## Picking one of the crystals of three elements by its band gap

Among 11 crystals of three elements, we look for a band gap of 4.772 eV. Anything within 0.200 eV will do. The band gap comes from DD-r2SCANH calculations in VASP, done for one candidate after another. The crystal structures were relaxed beforehand, with HSE06+D3. Below is the known mean atomic mass of each candidate.

| candidate | structure | mean atomic mass (u) |
|---|---|---|
| AlSbBr6 | C2/m | 79 |
| AlSbI6 | C2/m | 114 |
| H2C7S6 | P-1 | 19 |
| Bi2TeSe2 | R-3m | 141 |
| AsOF | Cc | 37 |
| CSO | R3m | 20 |
| Ga8Se5S3 | P3m1 | 66 |
| Bi2Te2Se | R-3m | 150 |
| ZrMo2O8 | P-3m1 | 37 |
| AlSbCl6 | C2/m | 45 |
| Bi2S2O | P4/nmm | 100 |

We can use a trend seen in crystals of three elements. Those with a higher mean atomic mass mostly have a smaller band gap. We start with AsOF. The result is 7.476 eV. Above the target, so the next candidate should have a higher mean atomic mass. AlSbBr6, at 79 u, gives 4.875 eV. This crystal is the one we were looking for.